The question: which of 8 crystals that contain calcium has an elastic constant C11 of 110.5 GPa, within 4.0 GPa? The elastic constant C11 is calculated with PBE+D3(BJ) in CP2K 2026.2, one candidate at a time.

Earlier calculations give the mean nearest-neighbour distance of each candidate. The table lists these values.

```
candidate  structure  mean nearest-neighbour distance (Å)
SrCaF4        P4/mmm                                 2.43
Ca3PbO         Pm-3m                                 2.62
Ca2LiTl      Heusler                                 3.29
CaAgAs      P6_3/mmc                                 2.78
Ca2LiGa      Heusler                                 3.20
SrCaGe2O6     P4/mmm                                 2.06
CaIn2Si2        P4mm                                 2.78
Ca2LiIn      Heusler                                 3.30
```

The trend holds within crystals that contain calcium. Earlier results link a larger mean nearest-neighbour distance to a lower elastic constant C11 in most cases. So the mean nearest-neighbour distance guides the choice. Starting with CaIn2Si2, we obtain 77.2 GPa. The last result is too low. So the next candidate has a smaller mean nearest-neighbour distance: Ca3PbO, at 2.62 Å. It gives 110.3 GPa. This is the crystal we wanted. No further candidates are needed.